The goal is the biaxial strain in the (001) plane at which HfTiNb2C4 (C2/m) has a density of 8.097 g/cm³, to within 0.020 g/cm³. Runs use MACE-MPA-0 in MACE. Only the settings -1.2, 0, +1.2 and +2.4 % are available for runs.

We start at 0 % and obtain 8.376 g/cm³.

Stretching a crystal usually lowers its density. With the value so far too high, the search continues at +1.2 %, which yields 8.235 g/cm³.

From a linear estimate the target lies at about +2.4 %. Running at the nearest setting, +2.4 %, yields 8.096 g/cm³.

This matches the target of 8.097 g/cm³ within tolerance. The search stops after three runs.